**The density of crystals that contain niobium: a search for a target value**

We search among 13 crystals that contain niobium for one whose density equals 3.9 g/cm³ to within 0.1 g/cm³. Each candidate is calculated in turn, using PBE in the unnamed plane-wave code. Each candidate's mean atomic mass, known beforehand, appears in the table that follows.

```
candidate	mean atomic mass (u)
Zr2NbN3 (P6/mmm)	53
TaNbO (P4/mmm)	97
Nb2Br (R-3m)	89
Nb3P (I4/mmm)	77
NbP (I4_1md)	62
NbCl (P4/mmm)	64
Zr2NbC2 (P6/mmm)	60
NbAl2 (P4/mmm)	49
NbAuOs3 (cubic perovskite)	172
YNb2 (I4/mmm)	92
NbMnP2 (P6_3/mmc)	52
La2NbO5 (I-4m2)	56
NbMo2Te6 (R-3)	117
```

Earlier results for crystals that contain niobium show that those with a higher mean atomic mass mostly have a higher density as well. This trend guides the choice of which candidate to try next.

1. Our first calculation is for Zr2NbC2, and it returns a density of 5.0 g/cm³.
2. Because the last value is too high, the next candidate should have a lower mean atomic mass. NbAl2, at 49 u, is chosen and yields 3.8 g/cm³.

With that, the search is over, since this crystal matches the target within the tolerance after two runs.